The task is to find the strain along [100] under uniaxial stress that brings the volume per atom of Na2TaNbO6 (P4/mmm) to 12.61 Å³, within 0.02 Å³, using PET-OMat-S in UPET. Before guessing, remember that the setting can only be -4.5, -3, -1.5 and 0 %, because those are the runs we are able to do.

Our first run is at 0 %, and it returns 12.74 Å³. So far the result is too high. We know that stretching a crystal usually gives it more volume. That points us to -3 %, which comes out at 12.47 Å³. A linear estimate from the last two runs points to about -1.4 %. Taking the nearest available setting, -1.5 %, we get 12.60 Å³. And that does it. At -1.5 % the value is 12.60 Å³, close enough to 12.61 Å³, and it took three runs.